Search over biaxial strain in the (001) plane for a prescribed in-plane stress of ScAlIn2N4 (P2/m)

This search determines the biaxial strain in the (001) plane that brings the in-plane stress of ScAlIn2N4 (P2/m) to -9.4 GPa, within 0.8 GPa. Calculations use PET-OMAD-S and are performed in UPET. Runs are available only at the following settings: -2, -1, +1 and +2 %.

First run: setting +1 %, result 4.0 GPa. The current result is too high. It is known that more stretching needs more tensile stress. Accordingly, -2 % is chosen next. Result: -9.0 GPa. The tolerance is met. No further runs are made.